Finding a crystal with a set Debye temperature among crystals of space group P-62m

Which of 14 crystals of space group P-62m had a Debye temperature of 597.3 K, within 10.0 K? We calculated one candidate after another with MACE-MPA-0 in MACE 0.3.16.

The table below lists the mean nearest-neighbour distance of each candidate from earlier calculations.

```
candidate    mean nearest-neighbour distance (Å)
TaPdSi                                     2.498
LaInPd                                     2.983
Ni6SiGe2                                   2.369
FeMoB                                      2.231
Ni6Si2Ge                                   2.368
NiPdGe                                     2.516
Ta6As5P                                    2.582
CoMoB                                      2.228
Zr3Al3Cu2Pt                                2.630
Hf3Sn3O2                                   2.446
TiNbGe                                     2.609
CoMoGe                                     2.430
VFeB                                       2.147
TiVGe                                      2.571
```

We relied on a trend seen earlier for crystals of space group P-62m, where those with a larger mean nearest-neighbour distance mostly had a lower Debye temperature.

We started with Zr3Al3Cu2Pt, which gave 353.2 K. Since the result was too low, we chose FeMoB, with a smaller mean nearest-neighbour distance of 2.231 Å. It gave 572.0 K. A straight line through the last two results put the target at a mean nearest-neighbour distance of about 2.185 Å. Of those left, VFeB came nearest, at 2.147 Å, and gave 681.1 K. A linear estimate from the last two results gave a mean nearest-neighbour distance of about 2.212 Å. The closest remaining candidate was CoMoB (2.228 Å), which gave 594.2 K. After four runs, CoMoB gave 594.2 K and met the target.